**Searching films with (11-20) faces that contain arsenic for a target ionisation energy**

The question here is which of 14 films with (11-20) faces that contain arsenic has an ionisation energy of 5.028 eV, within 0.080 eV. We calculate the ionisation energy one candidate at a time, with r2SCAN in VASP 6.6.1. The structures used here were relaxed beforehand with PBEsol. From earlier calculations, the band gap of every candidate is already known:

```
candidate          crystal structure                    film  band gap (eV)
Al5AsP2N2(11-20)                 R3m                   7.1 Å           1.67
CaZn2SbAs(11-20)                P3m1                   8.5 Å           1.07
Cd2AsCl(11-20)                  P3m1                   6.6 Å           1.32
AlGaSbAs(11-20)                 P3m1                   6.3 Å           0.71
AlAs(11-20)                 wurtzite                   8.0 Å           1.99
Ga4InSbAs4(11-20)                R3m                   8.3 Å           1.14
InBAsP(11-20)                   P3m1                   3.7 Å           1.26
K4ZnAs2(11-20)                  R-3m                  11.4 Å           0.86
AlBAs2(11-20)                    R3m                   3.7 Å           1.79
Ga5SbAs4(11-20)                  R3m                   8.1 Å           1.11
AlInSbAs(11-20)                  R3m                   8.7 Å           1.20
Al3AsP2(11-20)                  P3m1                   3.9 Å           2.46
SrCd2SbAs(11-20)                   –  9 Å, As at the surface           0.86
Ga2AsP(11-20)                    R3m                   7.8 Å           1.35
```

For films with (11-20) faces that contain arsenic, earlier calculations suggest that band gap and ionisation energy tend to rise together. The choice of the next candidate follows this trend. Our first calculation is for Al3AsP2(11-20), with a result of 6.155 eV. That is too high, so we move to a crystal with a smaller band gap: AlAs(11-20), at 1.99 eV. It gives 5.812 eV. Too high, so we pick a candidate with a smaller band gap. Ga2AsP(11-20) has 1.35 eV and gives 5.388 eV. Above target. Going to a smaller band gap, we calculate Ga4InSbAs4(11-20) (1.14 eV) and get 5.052 eV. That matches 5.028 eV within the tolerance, so this crystal is the one, found after four runs.